Searching over the share of Sr replaced by Mg for a wanted mean nearest-neighbour distance in SrO (rock salt)

The target for SrO (rock salt) is a mean nearest-neighbour distance of 2.503 Å, within 0.010 Å. The setting to find is the share of Sr replaced by Mg, and SevenNet-l3i5+D3(BJ) calculations in SevenNet are used for it. The available settings are 0, 25, 50 and 75 %, and no others.

Run one is at 0 % and yields 2.580 Å. We started at the end of the range, and the result came out too high. That leaves settings on one side only. Next is 25 %, which gives 2.500 Å. Close enough to the target of 2.503 Å. The search ends after two runs. If exactly 2.503 Å is wanted, interpolation between runs points to about 24.1 %.